# Dependence of the maximum atomic spin moment of CrSb (NiAs type) on the pressure

Calculations with LDA, performed in VASP 6.6.1, are used to find the pressure at which CrSb (NiAs type) has a maximum atomic spin moment of 2.099 μB, allowing a deviation of 0.010 μB. Calculations are available only at the settings 0, 2.5, 5, 7.5 and 10 GPa.

At 0 GPa, the first calculation yields 2.270 μB. First run: extreme setting, value too high. Only the settings on one side remain, so 5 GPa comes next. Result: 2.150 μB. A straight line fitted to the previous two runs crosses the target at about 7.1 GPa. The next calculation uses the closest available setting, 7.5 GPa, and yields 2.101 μB. The result falls within the tolerance, which ends the search after three runs.